Calculations with LDA in VASP determine the strain along [11-20] under uniaxial stress at which the mean nearest-neighbour distance of GaAs (wurtzite) comes to 2.421 Å, within 0.001 Å. The available settings are limited to -2.25, -1.5, -0.75 and 0 %.

A first calculation at 0 % yields 2.426 Å. So far the value was too high. The next setting, -1.5 %, lies on the side indicated by the fact that stretching a crystal usually moves its atoms apart. Its result was 2.415 Å. A straight line through the last two runs reaches the target at about -0.68 %. The nearest available setting, -0.75 %, gives 2.421 Å. This is within the tolerance. The search ends after three runs.